The aim is to find the pressure at which the lattice parameter c of InCu (R-3m) reaches 11.95 Å, to within 0.02 Å. This is answered with PET-MAD-S 1.6 calculations in UPET. Only the settings 0, 5, 10, 15 and 20 GPa are available for these runs.

The search begins at 0 GPa, where the value is 12.28 Å. The value so far is too high. Since pressure usually shortens the lattice parameters, the next setting lies on the side this indicates, and 10 GPa gives 12.10 Å.

On a linear estimate from the two most recent runs, the target lies near 18.3 GPa. A run at 20 GPa, the nearest available setting, gives 11.95 Å. The target is reached to within tolerance, and the search ends.